# Finding a match for a given band gap in crystals of space group C2/m

Which of these 9 crystals of space group C2/m has a band gap of 2.18 eV, within 0.10 eV? We calculate the band gap one candidate at a time, using PBE0@PBE in GPAW 26.7.0. Before these calculations, the structures were relaxed with PBEsol.

Candidates and their known mean atomic mass:

```
candidate  mean atomic mass (u)
BiS2                      91.03
Ga2O3                     37.49
Na2MgGeO4                 25.86
BaBi2Cl8                  76.26
Sr2MgTeO6                 42.31
In2Si2O7                  36.16
Li2LaBiS4                 61.25
Lu2Si2O7                  47.10
Al4GeO8                   23.73
```

The choice follows a trend seen in earlier results. For crystals of space group C2/m, those with a higher mean atomic mass mostly have a smaller band gap.

First candidate: Li2LaBiS4. Its band gap is 3.28 eV.

Too high. We choose BaBi2Cl8, with a higher mean atomic mass of 76.26 u. It gives 4.68 eV.

BaBi2Cl8 breaks the rule of thumb. Its result is further from the target, so the mean atomic mass alone is not enough. The search continues. Since the value is too high, the next crystal needs a higher mean atomic mass. BiS2 has a mean atomic mass of 91.03 u. Its calculated value is 2.18 eV.

The target was 2.18 eV. This crystal meets it, so the search stops.